The goal is a band gap of 2.5 eV, within 0.2 eV. The candidates are 13 crystals that contain aluminium. We calculate them one after the other with r2SCAN+D3(BJ), using the unnamed code. Earlier calculations provide one more number per candidate, the formation energy. See the table.

\begin{tabular}{lrr}
\hline
candidate & structure & formation energy (eV/atom) \\
\hline
ScAlN2 & Cm & -1.78 \\
Al4Se3S & P3m1 & -0.87 \\
LuYAl2O6 & Imm2 & -3.65 \\
AlGa3InAs5 & R3m & -0.44 \\
LaAlO3 & Imma & -3.68 \\
Y2ScAlO6 & P-6m2 & -3.73 \\
YScAlN3 & P3m1 & -1.77 \\
Al5Mo & R32 & -0.27 \\
AlB5PN5 & P3m1 & -0.56 \\
Al5W & R32 & -0.18 \\
ZnAl2SiO6 & I4/m & -2.15 \\
Y3Ti3Al2C2 & P4mm & -0.42 \\
Al2In2S5O & C2 & -1.21 \\
\hline
\end{tabular}

Earlier results for crystals that contain aluminium show a pattern. Those with a higher formation energy mostly have a smaller band gap. This guides our choice.

We start with ScAlN2. Its band gap comes out as 1.2 eV.

This is too low. So we pick a crystal with a lower formation energy: ZnAl2SiO6, with −2.15 eV/atom. It gives 2.6 eV.

This is the crystal we were looking for.